# Tuning the density of Al3B4PN6 (Imm2) by biaxial strain in the (100) plane

At what biaxial strain in the (100) plane does the density of Al3B4PN6 (Imm2) reach 3.199 g/cm³, within 0.007 g/cm³? Calculations with MACE-MPA-0 in MACE were used to find out. Calculations are available only at the following settings: 0, +1, +2 and +3 %.

The first run, at 0 %, gives 3.293 g/cm³. The value so far is too high. Since stretching a crystal usually lowers its density, the next setting to try is +2 %, which gives 3.197 g/cm³. That meets the target within the tolerance, which ends the search after two runs. To hit 3.199 g/cm³ exactly, interpolation between the runs suggests a setting of about +1.96 %.